Using rev-vdW-DF2 calculations in VASP 6.6.1, one crystal at a time, we look among 11 crystals that contain tellurium for a mean nearest-neighbour distance of 2.7138 Å, within 0.0100 Å. The table below gives the mean atomic mass of each candidate, which is known in advance.

```
candidate            mean atomic mass (u)
TiTe2 (P6_3/mmc)                   101.02
FeTe2 (Pa-3)                       103.68
Mo2Sn2Te5Se3 (P3m1)                108.69
ZrSiTe (P4/nmm)                     82.30
V2W2Te7Se (P3m1)                   120.14
W2TeSeS2 (P3m1)                    106.40
InGe2SbTe5 (R3m)                   113.32
Zn4SnTeSe4 (R3m)                    82.37
Si4TeS7 (P1)                        38.70
Ge2Sn6Te2Se5S (Pm)                  96.23
HfNbTe4 (P-6m2)                    130.30
```

For crystals that contain tellurium, earlier results indicate that mean atomic mass and mean nearest-neighbour distance mostly rise together: those with a higher mean atomic mass tend to have a larger mean nearest-neighbour distance. We let this steer the search.

Beginning with Mo2Sn2Te5Se3, we find 2.8024 Å.

This is too high, so we turn to a crystal with a lower mean atomic mass: Ge2Sn6Te2Se5S, whose mean atomic mass is 96.23 u. It gives 2.7309 Å.

Since the result is too high, we choose Zn4SnTeSe4, whose mean atomic mass of 82.37 u is lower. The calculation gives 2.5196 Å.

We now check whether any candidate remains worth computing. The results collected so far, interpreted through the rule that guided the search, indicate that the wanted crystal has a mean atomic mass between 82.37 u and 96.23 u. Among the untried candidates there is none with a mean atomic mass in that range, so the search for 2.7138 Å ends here after three runs. The closest value we reached was 2.7309 Å, belonging to Ge2Sn6Te2Se5S.